The minimum direct gap of WMoS4 (single layer) should come to 1.775 eV, within 0.008 eV. The question is which strain along the line at right angles to a shortest lattice vector under uniaxial stress achieves this. Runs with vdW-DF-cx in VASP are used to find out. The geometries were not relaxed in these runs. They had been relaxed with r2SCAN before. Only -2, -1, 0, +1 and +2 % can be used. Other settings are not available for runs.

At +1 %, the first calculation gives 1.668 eV. Too low so far. To find the direction, the next run is at 0 %. The result is 1.706 eV. A linear estimate from the last two runs points to about -1.8 %. The closest setting that can be used is -2 %. The result there is 1.774 eV. The target is met. The search ends here, after three runs.